Calculations with PBE in Quantum ESPRESSO, done for one candidate at a time, are used to find which of 16 crystals that contain indium has a formation energy of -0.6609 eV/atom, within 0.1000 eV/atom.

The following table lists the known mean atomic mass of every candidate.

| candidate | mean atomic mass (u) |
|---|---|
| ScZn4InO7 (P6_3/mmc) | 41 |
| AlGaIn2S6 (P-6m2) | 52 |
| ScInO3 (R-3c) | 42 |
| In4Ag (Ccce) | 113 |
| In4Sb2AsP (R3m) | 101 |
| Al3In (P6_3/mmc) | 49 |
| LiInAsCl (P-6m2) | 58 |
| Al3GaIn2P3N3 (Cm) | 43 |
| TiIn (CsCl type) | 81 |
| TiIn2MoO6 (P4/mmm) | 47 |
| In2TeN (R-3m) | 93 |
| In6SbAs4P (R3) | 95 |
| Al2GaInSe6 (R3) | 71 |
| In2SbP (R3m) | 96 |
| Al2GaInO6 (R3) | 33 |
| YInSeO (Pmm2) | 75 |

Since earlier results for crystals that contain indium show a higher formation energy mostly where the mean atomic mass is higher, the candidates are chosen with this in mind. A first calculation, for In2TeN, yields a formation energy of 0.3086 eV/atom. This is too high, so a crystal with a lower mean atomic mass comes next: LiInAsCl, whose mean atomic mass is 58 u. It gives -0.4091 eV/atom. Linear estimate from the last two results: a mean atomic mass of about 46 u. Nearest among those left is TiIn2MoO6 with 47 u. Its result is -1.7786 eV/atom. The last two results, joined by a straight line, point to a mean atomic mass of about 56 u. Taking AlGaIn2S6 (52 u), the closest remaining, gives -0.6019 eV/atom. Since the result falls within the tolerance of the target, this crystal is the answer and the search ends.